To find the pressure that gives CsReO4 (I4_1/amd) a density of 6.28 g/cm³ within 0.06 g/cm³, I ran PBEsol calculations in SIESTA. We can only run the calculations at 0, 2, 4, 6 and 8 GPa.

The first setting is 0 GPa. The result is 5.13 g/cm³. The value so far is too low. Since pressure raises the density, the next run was 4 GPa, which gave 5.81 g/cm³.

Drawing a straight line through the last two results puts the target near 6.8 GPa. I ran the nearest setting, 6 GPa, and got 6.04 g/cm³. A straight line through the last two runs reaches the target at about 8.1 GPa. The nearest available setting is 8 GPa, which gives 6.24 g/cm³. That is within the tolerance of the target, so the search ends here.